# A crystal with a specified ionisation energy from among films that contain strontium

Among 10 films that contain strontium, we searched for one with an ionisation energy of 4.116 eV, within 0.200 eV, calculating one candidate at a time with GPAW at the PBE level. The crystal structures used in these calculations had previously been relaxed at the PBEsol level. Earlier calculations provide the band gap for every candidate, as summarized below.

```json
[
  {"candidate": "SrCaPBr(110)", "crystal structure": "–", "film": "9 Å, Ca at the surface", "band gap (eV)": 0.6},
  {"candidate": "BaSrS2(110)", "crystal structure": "–", "film": "8 Å, Ba at the surface", "band gap (eV)": 2.1},
  {"candidate": "SrAlGeH(11-20)", "crystal structure": "P3m1", "film": "4.2 Å", "band gap (eV)": 0.5},
  {"candidate": "SrS(110)", "crystal structure": "–", "film": "8 Å, Sr at the surface", "band gap (eV)": 2.3},
  {"candidate": "SrCl2(010)", "crystal structure": "Pnnm", "film": "16.6 Å", "band gap (eV)": 5.1},
  {"candidate": "Sr2MgH6(10-10)", "crystal structure": "P-3m1", "film": "14.1 Å", "band gap (eV)": 1.6},
  {"candidate": "Sr2SO(11-20)", "crystal structure": "R-3m", "film": "7.8 Å", "band gap (eV)": 2.3},
  {"candidate": "SrSnS2(110)", "crystal structure": "–", "film": "8 Å, Sn at the surface", "band gap (eV)": 1.0},
  {"candidate": "SrF2(010)", "crystal structure": "Pnma", "film": "3.8 Å", "band gap (eV)": 6.9},
  {"candidate": "SrZn2SbAs(11-20)", "crystal structure": "P3m1", "film": "8.7 Å", "band gap (eV)": 0.8}
]
```

Since earlier results for films that contain strontium show that a larger band gap mostly goes with a higher ionisation energy, the candidates are chosen with this in mind.

A first calculation for SrCaPBr(110) gives 3.293 eV. As the result is too low, Sr2MgH6(10-10) was taken next because of its larger band gap, 1.6 eV, and it gives 2.775 eV. For Sr2MgH6(10-10), the result moved away from the target rather than toward it, indicating that more than the band gap is at play. Being too low, this led us to a candidate with a larger band gap, namely SrS(110) (2.3 eV), for which the calculation gives 4.179 eV. SrS(110) reaches 4.179 eV and thus meets the target, after a total of three runs.